At which share of In replaced by Al does the bulk modulus of In5Sb2As3 (Cm) equal 51.7 GPa, within 0.5 GPa? Calculations with PET-MAD-S 1.6 in UPET 0.3.1 settle it. The search is limited to 0, 20, 60, 80 and 100 %. Runs cannot be made at any other setting.

The first run is at 100 %. It gives 59.9 GPa.

Run one sat at the edge of the available settings. It came out too high. The remaining candidates all lie on one side. Next is 60 %. Its value is 55.6 GPa.

The last two runs suggest, on a straight line, a setting of about 24 %. The nearest available one is 20 %. At 20 %, the value is 52.0 GPa.

The target is met. The search ends here, after three runs.